Calculations with r2SCAN, carried out in the unnamed code, are used to find the uniaxial strain along z that brings the pressure of BeTe (zinc blende) to 0.3 GPa, within 0.1 GPa. Calculations are available only at the following settings: -3, -2.5, -2, -1.5, -1 and -0.5 %.

A first calculation at -2.5 % returns 1.6 GPa. So far the result is too high, and stretching a crystal lowers the pressure in it. The search therefore moves to -1 %, which gives 0.6 GPa.

Drawing a straight line through the two latest results puts the target near -0.55 %. At -0.5 %, the nearest setting, the result is 0.3 GPa. With that, the result lies within the tolerance, and the search stops after three runs.